Objective: a volume per atom of 28.815 Å³ ± 0.080 Å³ for Mg4TeSe3 (Cm), reached by adjusting the biaxial strain in the (001) plane. Method: PET-MAD-S 1.6, run in UPET. The available settings are limited to -3, -1.5, 0, +1.5 and +3 %, and no runs are possible in between.

Starting at 0 %, the result is 28.106 Å³. Status: the value is too low. It is known that stretching a crystal usually gives it more volume. Setting +1.5 % lies on the side this indicates, and its result is 28.485 Å³.

By a linear estimate the target lies at about +2.8 %. The nearest setting, +3 %, is run next and gives 28.852 Å³. This is within tolerance of the target, and the search ends.